The aim is to find, among 11 crystals of space group C2, one with a band gap of 6.4 eV (tolerance 0.2 eV). Candidates are calculated one by one using PBE in GPAW. Structures were taken as relaxed with PBEsol prior to the calculations reported here. Each candidate's mean atomic mass, known in advance, is as follows.

| candidate | mean atomic mass (u) |
|---|---|
| Sn3CO8 | 41.3 |
| TiSi2O6 | 22.2 |
| AlIn4Sb2As3 | 95.5 |
| LuYSi2O7 | 39.3 |
| NaGaSiGeO6 | 28.9 |
| Al3In2As5 | 68.5 |
| Si2CO6 | 18.2 |
| Al3GaAg4Te4Se4 | 88.0 |
| ZrHf2TiNb2N6 | 63.8 |
| K2Hg3Ge2S8 | 72.1 |
| MgCdAs2O7 | 36.2 |

Among crystals of space group C2, a higher mean atomic mass has mostly gone with a smaller band gap in earlier results. The search used this as a guide.

Starting with TiSi2O6, the calculated band gap is 4.3 eV.

With the result too low, the next choice is Si2CO6, which has a lower mean atomic mass (18.2 u). The calculation gives 6.3 eV.

The result lies within the tolerance, which makes this the crystal being looked for.